Our target is an ionisation energy of 4.778 eV for InAs (zinc blende), with a tolerance of 0.005 eV. The setting we vary is the thickness of a film with (110) faces, and each run uses PW91 in SIESTA. We did not relax the structures with the same method: that step was done with PBE. Calculations are available only at the following settings: 6.5, 10.9, 15.3 and 19.6 Å.

We start at 10.9 Å and obtain 4.814 eV. The result lies above the target. A second run at 19.6 Å is needed to find the direction, and it gives 4.780 eV. This meets the target: at 19.6 Å the value is 4.780 eV. The search took two runs.